This example shows how to search 13 crystals that contain germanium for a minimum direct gap of 1.86 eV, to within 0.08 eV, by calculating the minimum direct gap of one candidate at a time with PBE+D3(BJ) in SIESTA.

Here is the volume per atom of each candidate, as found in earlier calculations.

```
candidate	volume per atom (Å³)
NaAgGeS3 (P2_1)	23.658
MgGeN2 (Pna2_1)	12.033
MgGeN2 (R-3m)	9.687
CsGeBr2Cl (Cm)	33.248
MgZnGe2O6 (R3)	10.177
KAgGeF6 (F-43m)	17.357
LiAgGeS3 (P2_1)	21.033
CaGeN2 (I-42d)	13.236
GeSiC2 (P3m1)	11.265
Si2GeSn3N8 (Pm)	13.938
Mg3GeO4 (Cmmm)	10.642
Mg2GeH2O5 (Imm2)	12.540
CaGeO3 (R-3c)	14.560
```

We can use earlier results for crystals that contain germanium here: those with a larger volume per atom mostly have a smaller minimum direct gap, so this guides the choice.

We start with Mg2GeH2O5, whose minimum direct gap comes out as 3.64 eV. We are above the target, so we go to NaAgGeS3, whose volume per atom is larger at 23.658 Å³. This gives 1.43 eV. The last two results define a straight line that reaches the target at a volume per atom of about 21.495 Å³. LiAgGeS3, with 21.033 Å³, is the closest of the remaining crystals, and it gives 1.66 eV. Using a linear estimate from the last two results, the target should lie at a volume per atom of about 18.750 Å³. The nearest candidate left is KAgGeF6, at 17.357 Å³, which gives 2.13 eV. Here the search finishes, and it has not turned up the crystal we wanted. Based on our results and on the rule used to choose candidates, a volume per atom between 17.357 Å³ and 21.033 Å³ would be expected, but none of the candidates still untried has one. Of everything we computed, LiAgGeS3's value of 1.66 eV was the closest.